The minimum direct gap of crystals that contain chlorine: finding a match to a target

Among 8 crystals that contain chlorine, one with a minimum direct gap of 7.1 eV, within 0.2 eV, is sought. Candidates are calculated one at a time with PBE0@PBE in GPAW. Relaxation of the structures was done separately, with PBE.

Known values of mean atomic mass for the candidates:

```
candidate                  mean atomic mass (u)
Cs2PbCl6 (Fm-3m)                          76.19
Mg4PCl5 (P-62m)                           30.54
CsRbMg2Cl6 (P-6m2)                        47.97
Cs2Au2I3Cl3 (Fmm2)                       114.68
CsTlCl2 (P-3m1)                          102.05
KPbCl3 (cubic perovskite)                 70.53
LiCl (CsCl type)                          21.20
Na3In2Cl5 (C2/m)                          47.59
```

Earlier results for crystals that contain chlorine show that those with a higher mean atomic mass mostly have lower values of minimum direct gap. This guides the choice. The search starts with Cs2PbCl6: 3.3 eV. Too low. Moving to a lower mean atomic mass, the next candidate is Mg4PCl5 (30.54 u), which yields 4.4 eV. The value is too low, so LiCl is tried next for its lower mean atomic mass of 21.20 u. It gives 7.2 eV. The search therefore ends here with the crystal sought.